For Sn3SeS2 (Immm), a volume per atom of 24.3 Å³ is wanted, with a tolerance of 0.1 Å³. The biaxial strain in the (100) plane is changed from run to run, and the volume per atom is calculated each time with PBEsol in VASP. Calculations can be run only at the following settings: -3, -2, -1 and 0 %.

A value of 23.7 Å³ is found in the first run, which is made at −3 %. A value that is too low has been obtained. As stretching a crystal usually gives it more volume, the next run is made at −1 %. This run yields 24.3 Å³. The target is therefore met within the tolerance, and the search ends here after two runs.